The aim of this part was to find the biaxial strain in the (010) plane at which the strain normal to the plane of AlGaAsP (Pmm2) reached −0.6 %, within 0.1 %. To answer this, calculations were run with r2SCAN in the unnamed plane-wave code. Calculations could be done only for the settings -2.4, -1.2, +1.2 and +2.4 %, and no values between or beyond these were available.

The first run, at +2.4 %, gave −1.2 %. At this point the value was too low. From physics, a crystal that is stretched in a plane usually gets thinner across it. Following this, −1.2 % was run next and gave 0.7 %.

The last two runs, joined by a straight line, pointed to about +1.3 %. Since the nearest available setting was +1.2 %, the run was made there. It gave −0.6 %. The result was within the tolerance, and the search ended here after three runs.

For reference, the runs from this section were collected in the following table in the order they were made.

| strain (%) | normal strain (%) |
|---|---|
| 2.4 | −1.2 |
| −1.2 | 0.7 |
| 1.2 | −0.6 |